## Setting the density of TiNbVN3 (P3m1) through the biaxial strain in the (11-20) plane

I search for the biaxial strain in the (11-20) plane that gives TiNbVN3 (P3m1) a density of 6.676 g/cm³, within 0.020 g/cm³. The runs use PBE in Quantum ESPRESSO. I can run the calculations at -1.6, -0.8, 0, +0.8 and +1.6 % and at no other settings.

My first run is at -1.6 %. It gives 6.746 g/cm³. So far the value comes out too high. I choose 0 % next because stretching a crystal usually lowers its density, and it gives 6.593 g/cm³. Going by a straight line through the last two points, the target lies at about -0.87 %. So I take -0.8 %, the nearest setting, which gives 6.670 g/cm³. This lies within the tolerance, so I stop the search.